For SrNiAgAs2 (I-4m2), runs with PBEsol in the unnamed code search for the biaxial strain in the (001) plane that brings the volume per atom to 19.03 Å³, within 0.02 Å³. At settings other than -1, 0, +1 and +2 %, no runs can be done.

The search begins at 0 %, with a result of 19.14 Å³.
So far the result is too high. Because stretching a crystal usually gives it more volume, the search turns to −1 %. The run there gives 19.02 Å³.
The target of 19.03 Å³ is met within the tolerance, and the search is complete after two runs.